Step by step: reaching a chosen strain normal to the plane in Mg2Zn3CdO6 (P3m1) by changing the biaxial strain in the (11-20) plane

Using PET-OMat-S in UPET 0.3.1, we calculate the strain normal to the plane of Mg2Zn3CdO6 (P3m1) at several settings of the biaxial strain in the (11-20) plane, looking for the one that gives −0.945 % within 0.200 %. Runs are available at -2.4, -1.2, +1.2 and +2.4 % and at no other settings.

We start at +2.4 % and get −1.753 %. A value that is too low can be corrected with some basic physics: a crystal that is stretched in a plane usually gets thinner across it. So we move to +1.2 %. This gives −0.951 %. This result is close enough to the target, so the search stops after two runs.